Screening crystals that contain nitrogen for a target mean nearest-neighbour distance

This search covers 11 crystals that contain nitrogen. The target mean nearest-neighbour distance is 1.92 Å, within 0.01 Å. Candidates are calculated one after the other with PBE in VASP 6.6.1. The table gives the known mean atomic mass of each candidate.

```
candidate         mean atomic mass (u)
ZrHf5C5N (Cm)                       88
Ga4InN5 (Imm2)                      46
GaAlN2 (Pm)                         31
TiNbVN3 (P-6m2)                     39
TaWMo2N4 (Pmm2)                     77
MgPt3N3F3 (Pm)                      71
Sc4AlInN6 (Pmmn)                    34
Mn3ZnN (Pm-3m)                      49
TiTaN2 (P4/mmm)                     64
HfNbCN (P4/mmm)                     74
Hf3NbN4 (P4/mmm)                    86
```

For crystals that contain nitrogen, earlier results link mean atomic mass and mean nearest-neighbour distance. A higher mean atomic mass mostly comes with a larger mean nearest-neighbour distance. The choice below follows this. First candidate: Mn3ZnN. Its mean nearest-neighbour distance comes out at 2.05 Å. The last result is too high, so the search moves to a lower mean atomic mass. GaAlN2 (31 u) gives 1.92 Å. The result is within the tolerance. This crystal is the answer. The search took two runs.